### ZrTi2N3 (P-3m1): finding the biaxial strain in the (0001) plane that gives a chosen mean nearest-neighbour distance

Which biaxial strain in the (0001) plane brings the mean nearest-neighbour distance of ZrTi2N3 (P-3m1) to 2.1783 Å, within 0.0030 Å? Calculations with PBEsol, carried out in VASP, settle this. Only the settings -3, -1.5, 0, +1.5 and +3 % can be computed.

Starting at +1.5 %, we obtain 2.1620 Å. The current value is too low. Since stretching a crystal usually moves its atoms apart, the setting should move accordingly. The next run uses +3 %. Its value is 2.1770 Å. This value is close enough to the target of 2.1783 Å. No further run is needed.